Among 13 crystals that contain oxygen, we seek one whose volume per atom is 14.62 Å³ within 0.20 Å³, calculating candidates one by one with PBE+U in VASP 6.6.1.

Each candidate comes with a known mean atomic mass, listed here.

| candidate | mean atomic mass (u) |
|---|---|
| Lu2FeO4 (Cmce) | 67 |
| Li2Ti7Cr2O19 (C2/m) | 25 |
| Sr5V2InO10 (I4/mmm) | 45 |
| Mn3Rh2O8 (Cmce) | 38 |
| Cs2CoSiO4 (Cmc2_1) | 52 |
| AlFeO3 (R-3) | 26 |
| MgCoSiO4 (Pnma) | 25 |
| Ca3MnGe2O8 (C2/c) | 32 |
| La3VO7 (Cmcm) | 53 |
| TmFeO3 (Cc) | 55 |
| Sr3Mn2O6 (R-3c) | 43 |
| FeCo3Ni8O16 (R3m) | 34 |
| Ba2VCu2O5 (Cmmm) | 53 |

The choice is guided by earlier results for crystals that contain oxygen: in these, a higher mean atomic mass mostly comes with a larger volume per atom.

The first candidate is Cs2CoSiO4, with a volume per atom of 19.43 Å³.

The next candidate, AlFeO3, has a lower mean atomic mass of 26 u, chosen because the last result was too high. Its result is 9.63 Å³.

Joining the last two points by a straight line gives about 39 u as the mean atomic mass for the target. Among those left, Mn3Rh2O8 at 38 u is nearest, with a result of 11.51 Å³.

The value is too low, which points to a higher mean atomic mass. The next candidate, Sr5V2InO10 at 45 u, gives 14.53 Å³.

This crystal meets the target of 14.62 Å³, so the search ends after four runs.